Task: find the biaxial strain in the (100) plane at which the maximum zone-centre phonon frequency without LO shift of SnO2 (rutile) reaches 774.05 cm⁻¹, within 1.00 cm⁻¹. Each run calculates the maximum zone-centre phonon frequency without LO shift with r2SCAN in the unnamed code. Only the settings -3.6, -2.4, -1.2 and 0 % are available for runs.

The search starts at 0 % with a result of 763.77 cm⁻¹. The value from the first run, made at an end of the range, is too low. The settings left all lie on one side. The next run uses -2.4 % and yields 778.13 cm⁻¹. The linear estimate from the last two runs is about -1.7 %. The next run uses the nearest available setting, -1.2 %, and gives 771.81 cm⁻¹. Neither of the neighbouring settings -2.4 % and -1.2 % gives a result within the tolerance, although 774.05 cm⁻¹ lies between their results. The nearer result is that of -1.2 %, 771.81 cm⁻¹. The target would be reached at about -1.6 % on a straight line between them.